Among 14 films with (10-10) faces, the aim was an electron affinity of 2.2 eV to within 0.1 eV. Each candidate was calculated in turn with PBE+D3 in CP2K 2026.2. Before these calculations, the crystal structures were relaxed with PBE.

The band gap of each candidate was known from earlier calculations:

```
candidate             crystal structure                     film  band gap (eV)
ZnTe(10-10)                           –  11 Å, Te at the surface           1.57
GaInBiI(10-10)                   P6_3mc                   13.2 Å           0.31
Al4InN5(10-10)                        –  14 Å, In at the surface           0.75
AlInS3(10-10)                       R-3                    3.7 Å           1.92
Zn3Te2Se(10-10)                       –  11 Å, Se at the surface           1.39
GaAs(10-10)                    wurtzite                   14.1 Å           0.65
MgTe(10-10)                      P6_3mc                    4.0 Å           2.72
MgZnO2(10-10)                      R-3m                    5.3 Å           0.97
AlN(10-10)                            –  14 Å, Al at the surface           2.69
Al3Ga3Sb3As2P(10-10)               P31m                    6.3 Å           0.40
SiC(10-10)                     wurtzite         13.4 Å, H-capped           2.73
CdS(10-10)                     wurtzite                   10.9 Å           1.46
Zn3Te2O(10-10)                        –   11 Å, O at the surface           0.58
ZnS(10-10)                     wurtzite                   10.0 Å           2.23
```

Among films with (10-10) faces, earlier results had shown that the electron affinity was mostly smaller where the band gap was larger. We used this to pick candidates.

1. First, GaAs(10-10) was calculated and gave 4.2 eV.
2. Since the result was too high, we chose SiC(10-10), with a larger band gap of 2.73 eV. It gave 2.2 eV.

This was the crystal the search had been looking for, found after two runs.